## Finding a crystal with a chosen density among crystals that contain phosphorus

Among 13 crystals that contain phosphorus, a crystal is sought whose density is 5.70 g/cm³, within 0.20 g/cm³. Each candidate is calculated in turn with LDA, using GPAW. For all candidates the mean atomic mass is known in advance, as listed here.

```
candidate         mean atomic mass (u)
TaNbP2 (P3m1)                    83.95
Ga3AsPN (P3m1)                   54.85
BaLiP (P-62m)                    58.41
Nb2PC (P6_3/mmc)                 57.20
CuSiPS (R3m)                     38.67
Al4As3P (I-42m)                  45.46
BaLiP (P-6m2)                    58.41
Nb3AsP2 (Fdd2)                   69.26
Al3GaAsP3 (Cm)                   39.81
Ga3As2P (P3m1)                   65.00
NbPBr (P3m1)                     67.93
K3Cu3P2 (R-3m)                   46.23
SrAgP (P6_3/mmc)                 75.49
```

Among crystals that contain phosphorus, a higher mean atomic mass has in earlier results mostly gone with a higher density. The search makes use of this. The first candidate is K3Cu3P2, whose density comes out as 3.62 g/cm³. As the value is below the target, Ga3As2P is tried next, having a higher mean atomic mass (65.00 u). It yields 5.01 g/cm³. A linear estimate places the target at a mean atomic mass of about 74.32 u. Among the remaining candidates, SrAgP is nearest with 75.49 u, and its result is 5.74 g/cm³. The crystal therefore meets the requirement, and the search stops after three runs.